Screening the density of crystals of space group R-3m that contain oxygen

Which of 10 crystals of space group R-3m that contain oxygen reaches a density of 7.227 g/cm³, to within 0.100 g/cm³? Candidates are calculated in turn with LAK in VASP.

The table gives the known mean atomic mass of every candidate.

```
candidate  mean atomic mass (u)
GaAgO2                     52.4
BaMgC2O6                   28.2
NaYO2                      36.0
WMoO6                      47.0
AlCuO2                     30.6
NaCoO2                     28.5
NaLaO2                     48.5
CeSnO4                     53.8
MgZnO2                     30.4
LiInO2                     38.4
```

For crystals of space group R-3m that contain oxygen, earlier results link a higher mean atomic mass with a higher density in most cases, which indicates where to look next.

1. NaCoO2 comes first and gives 4.956 g/cm³.
2. The value is too low, which points to a higher mean atomic mass. The next candidate, GaAgO2 at 52.4 u, gives 6.929 g/cm³.
3. The next candidate, CeSnO4, has a higher mean atomic mass of 53.8 u, chosen because the last result was too low. Its result is 7.178 g/cm³.

This crystal is the one sought, which ends the search after three runs.